### Looking through crystals that contain calcium for a given effective electron mass

This entry searches 12 crystals that contain calcium for one with an effective electron mass of 0.13 mₑ, allowing 0.02 mₑ. I calculate candidates in turn with LDA, using SIESTA. Earlier calculations already give the minimum direct gap for every candidate. These values are collected in the following table.

```
candidate,structure,minimum direct gap (eV)
Ca2MgSe3,P-3m1,2.939
CaMg2CdS4,Cm,2.658
CaHfAl2O6,P4/mmm,2.892
BaCaZr2O6,Amm2,3.591
Ca2SiO4,I4/mmm,5.022
Na2CaH2Cl2,P4/mmm,2.234
CaCu2SnSe3S,Cm,0.531
CaF2,fluorite,7.623
SrCaAsI,Pmm2,1.057
CaMg2BiAs,P3m1,0.612
CaSeO4,I4_1/a,2.755
Ca4SbPO,I4mm,1.171
```

The choice is guided by earlier results for crystals that contain calcium. In these, crystals with a larger minimum direct gap mostly also have a larger effective electron mass.

Starting with CaMg2CdS4, the effective electron mass is 0.24 mₑ.

That is too high, so the next candidate should have a smaller minimum direct gap: Ca4SbPO, with 1.171 eV. It gives 0.21 mₑ.

Above target. The next choice is CaCu2SnSe3S, with a smaller minimum direct gap of 0.531 eV, giving 0.13 mₑ.

With this, the crystal that meets the target of 0.13 mₑ is found, and the search ends.